## Target density within a group of crystals that contain zinc

Question: which of 10 crystals that contain zinc has a density of 2.8 g/cm³, within 0.1 g/cm³? The density is calculated with PBE in VASP 6.6.1, one candidate at a time.

For every candidate, the mean atomic mass is already known. It is listed below.

```
candidate  structure  mean atomic mass (u)
Zn3CdF4        Pm-3m                    48
Zn2Br3         P-3m1                    74
Zn3GeN          P4mm                    57
Zn2BeSe3        Imm2                    63
Zn2Sb3          R-3c                    99
ZnO            Pm-3m                    41
ZnBe2SO3          Cm                    23
ZnCl3          Fm-3m                    43
ZnCd2SeS2     I4/mmm                    72
ZnIr2         P6/mmm                   150
```

Trend for crystals that contain zinc: higher mean atomic mass, mostly higher density. Used to guide the search. Run 1 is ZnCl3. Its density comes out as 3.6 g/cm³. Above the target. A lower mean atomic mass is needed, so ZnO comes next, with 41 u. Its result is 5.8 g/cm³. For ZnO, the value moved the wrong way. The mean atomic mass is not the only factor. The search goes on. As the result lay above the target, ZnBe2SO3 was taken next for its lower mean atomic mass of 23 u, and it gave 2.8 g/cm³. This is the crystal searched for. The search ends.